### Finding the biaxial strain in the (0001) plane that gives LaYO3 (P3m1) a desired density

For LaYO3 (P3m1), we searched for the biaxial strain in the (0001) plane that brings the density to 5.98 g/cm³, allowing a deviation of 0.01 g/cm³, using PET-MAD-S 1.6 as implemented in UPET. Runs are available at 0, +1, +2 and +3 % and at no other settings.

Beginning at 0 %, we find 6.11 g/cm³. The value so far is too high. Since stretching a crystal usually lowers its density, the next run moved to +1 %, which gave 6.07 g/cm³.

A straight line through the last two runs reaches the target at about +3.2 %. The nearest available setting is +3 %, which gives 5.97 g/cm³. This is close enough to 5.98 g/cm³ to satisfy the tolerance, and the search stops at this point.